It is to be determined at which biaxial strain in the (0001) plane the volume per atom of Zr2HfN3 (P-3m1) is 12.264 Å³, with a tolerance of 0.020 Å³. PBE calculations in VASP 6.6.1 are used for this. The choice of setting is confined to -1, 0, +1 and +2 %, as runs cannot be performed anywhere else.

A first run was made at 0 %, giving 11.986 Å³. Because stretching a crystal usually gives it more volume, a value that is too low indicates on which side the next setting should lie. The run is therefore made with +2 %. It gives 12.261 Å³. This agrees with the target of 12.264 Å³ within the tolerance. The search is therefore completed, after two runs.